The strain along [001] under uniaxial stress that gives CdSe (rock salt) a chosen transverse strain

The question here is at which strain along [001] under uniaxial stress the transverse strain of CdSe (rock salt) reaches 0.404 %, within 0.040 %. It is answered with MS2 calculations in VASP. Calculations for this entry are available only at -1.5, -0.75, +0.75 and +1.5 %.

A first calculation at -0.75 % returns 0.208 %.
So far the result is too low. It is known that a crystal that is stretched in one direction usually shrinks across it, so -1.5 % is the natural next step, and it gives 0.423 %.
With this the result falls inside the tolerance, so no further runs are needed.